For SiO2 (rutile) I look for the biaxial strain in the (001) plane that brings the static permittivity to 12.94, give or take 0.20, using PBE in VASP 6.6.1. The settings available to me are -2.4, -1.2, 0, +1.2 and +2.4 %, and no others.

Run 1, at 0 %, gives 11.54. That is too low, and one run does not tell me which way to move, so I try +1.2 % next. It gives 12.80. Close enough to 12.94. I stop the search after two runs.